The aim is to find the pressure at which the mean nearest-neighbour distance of Ti2AlAuO6 (P4/mmm) reaches 2.0185 Å, within 0.0020 Å. This is determined by calculations with r2SCAN in VASP. Calculations can be carried out only at the following settings: 0, 3, 6, 9 and 12 GPa.

Starting at 0 GPa, the calculation gives 2.0260 Å. At this stage the result was too high. It is known that pressure usually brings the atoms closer together. Accordingly, the search moved to 6 GPa, where the calculated value was 2.0095 Å. Drawing a straight line through the two latest results gives about 2.7 GPa for the target. The run is made at 3 GPa, the nearest available setting, and yields 2.0175 Å. This satisfies the tolerance. In total the search comprised three runs.

A complete list of the runs, in the order in which they were made, is given in the table below.

| pressure (GPa) | mean nearest-neighbour distance (Å) |
|---|---|
| 0 | 2.0260 |
| 6 | 2.0095 |
| 3 | 2.0175 |